Nitrogen-doped crystals: screening by maximum gap near the Fermi level

10 nitrogen-doped crystals. Looking for a maximum gap near the Fermi level of 2.9 eV (within 0.1 eV). One calculation per candidate, r2SCAN in VASP.

Each candidate already has a calculated distance to the site's neighbours. The values are below.

| candidate | crystal structure | defect | mean distance to neighbours (Å) |
|---|---|---|---|
| CdSiP2 | I-42d | N-doped, cell of 32 atoms | 2.13 |
| HfTiO4 | P-42_1m | N-doped, cell of 24 atoms | 2.09 |
| KS | P-62m | N-doped, cell of 36 atoms | 1.68 |
| SnS2 | Fd-3m | N-doped, cell of 24 atoms | 2.20 |
| Rb2MoO4 | C2/m | N-doped, cell of 28 atoms | 1.85 |
| SiC | wurtzite | N-doped, cell of 48 atoms | 1.91 |
| Si4SnC5 | I-4m2 | N-doped, cell of 50 atoms | 1.93 |
| SnC | P6_3mc | N-doped, cell of 32 atoms | 2.20 |
| GeSiC2 | P-4m2 | N-doped, cell of 32 atoms | 1.93 |
| LiBO2 | P2_1/c | N-doped, cell of 32 atoms | 1.39 |

For nitrogen-doped crystals, a larger distance to the site's neighbours mostly goes with a smaller maximum gap near the Fermi level. That is from earlier results. We use it to pick the next candidate. First candidate: N-doped Rb2MoO4. Maximum gap near the Fermi level: 2.7 eV. Under target, so smaller distance to the site's neighbours next. Candidate N-doped KS, distance to the site's neighbours 1.68 Å. Result: 1.0 eV. N-doped KS moved away from the target, against the rule of thumb. So distance to the site's neighbours is not all that counts. Search continues. Under target, so smaller distance to the site's neighbours next. Candidate N-doped LiBO2, distance to the site's neighbours 1.39 Å. Result: 2.9 eV. This is the one. We stop here.